Goal for Si (diamond): find the thickness of a hydrogen-capped film with (111) faces that gives an electron affinity of 3.879 eV, to within 0.020 eV. Runs are done in Quantum ESPRESSO 7.5 at the PBEsol level. The available settings are 6.3, 9.4, 12.6 and 15.7 Å, and no others can be run.

Run 1, at 9.4 Å, yields 3.785 eV. Since the value is too low and the trend is unknown, a test run follows at 15.7 Å: 3.930 eV.

Between 9.4 Å and 15.7 Å the value must cross the target. At 12.6 Å the result is 3.877 eV. With 3.877 eV at 12.6 Å, the search ends.